# Finding a target minimum direct gap among crystals of four elements

The aim is to find, among 14 crystals of four elements, one with a minimum direct gap of 1.802 eV, to within 0.100 eV. Candidates are calculated one after another with PBEsol, using Quantum ESPRESSO. Before these calculations, the structures had been relaxed with r2SCAN. Below, the candidates are listed with their known mean atomic masses.

| candidate | mean atomic mass (u) |
|---|---|
| YMg2NbO6 (Cc) | 32.6 |
| ZrSnPb2O6 (Pmm2) | 72.0 |
| BaSn2PbO6 (P4/mmm) | 67.8 |
| Zn8TeSe3S4 (P3m1) | 63.5 |
| ZrHf2TiO8 (P2) | 52.0 |
| ZrSnPb2O6 (Fm-3m) | 72.0 |
| Sc2PbB2S7 (R32) | 45.3 |
| LaTa2AlSe8 (C2) | 96.6 |
| TiPbSO2 (P4/mmm) | 63.8 |
| LaYSc2O6 (P-3m1) | 41.4 |
| Zn2GeSnO6 (R3) | 41.8 |
| TaPb2BiO6 (Pmm2) | 90.0 |
| MgSiSnO5 (Amm2) | 31.4 |
| LaTa2AlO8 (C2) | 54.6 |

In previous results for crystals of four elements, the minimum direct gap is mostly smaller when the mean atomic mass is higher. That trend guides which candidate to try. The first candidate is LaYSc2O6, with a minimum direct gap of 3.220 eV. Above the target. Next is BaSn2PbO6, with a mean atomic mass of 67.8 u, which is higher. The calculation gives 1.734 eV. Since this lies within the tolerance, the search ends with this crystal.